## Determination of the biaxial strain in the (10-10) plane at which TaNbC2 (P-6) reaches a target volume per atom

The question is at which biaxial strain in the (10-10) plane the volume per atom of TaNbC2 (P-6) equals 11.85 Å³, to within 0.02 Å³. It is answered by PET-OMAD-S calculations carried out in UPET. Runs are available only at the following settings: -3, -2, -1 and 0 %.

First run: setting −2 %, result 11.72 Å³.

As stretching a crystal usually gives it more volume, a value that is too low indicates on which side to continue. The next run uses −1 % and yields 11.86 Å³. This is within the tolerance, and the search ends.